Finding the pressure that gives PbF2 (fluorite) its target shortest interatomic distance

The question for PbF2 (fluorite) is at which pressure its shortest interatomic distance reaches 2.515 Å, within 0.020 Å. We answer it with PBE calculations in the unnamed code. The choice is restricted to the settings we can actually run, which are -2, -1, 0, 1.8, 4.2, 9, 30, 45 and 60 GPa.

Starting point: 0 GPa, which gives 2.598 Å. So far the result is too high. We know that pressure usually brings the atoms closer together, so that points to 1.8 GPa as the next setting. It gives 2.577 Å.

The straight line through the two most recent runs hits the target around 7.1 GPa. At 9 GPa, the nearest available setting, we get 2.509 Å. Close enough to the target of 2.515 Å, so we are done after three runs.

For reference, here are all the runs described above, in the order they were made:

```
pressure (GPa)  shortest distance (Å)
0                               2.598
1.8                             2.577
9                               2.509
```